A target band gap among crystals of space group Pm

We ask which of 10 crystals of space group Pm has a band gap of 1.987 eV, within 0.080 eV. We compute the band gap for one candidate at a time with r2SCAN in VASP. All structures had been relaxed with PBE before these calculations. For guidance, the known mean atomic mass of each candidate appears below.

```
candidate	mean atomic mass (u)
Si5GeN8	23
NbBiTe5	134
Ni3PdSi4	49
Sc2AlGaIn2N6	42
TaBiP2O10	44
TiSiSn2O8	37
Zn6Hg4Te5Se4S	109
Ge3P2N2	44
Zn8Te3Se2S3	72
AlGaIn2P4	56
```

In earlier results for crystals of space group Pm, a higher mean atomic mass usually accompanies a smaller band gap. Candidates are chosen with this in mind.

Our first candidate, Zn8Te3Se2S3, yields 1.318 eV.

The value lies below the target, so we move to a lower mean atomic mass. AlGaIn2P4 has 56 u and gives 1.463 eV.

This falls short of the target. The next candidate has a lower mean atomic mass. We choose Ge3P2N2, with 44 u, which yields 0.000 eV.

Ge3P2N2 does not follow the trend. Its result moves away from the target, so the mean atomic mass is not the sole guide. The search goes on. Since the value is below the target, we try Si5GeN8, with a lower mean atomic mass of 23 u. This gives 4.514 eV.

A linear estimate from the last two results suggests a mean atomic mass near 35 u. The closest remaining candidate is TiSiSn2O8, with 37 u. Its result is 2.023 eV.

This crystal is therefore the one sought, and the search ends.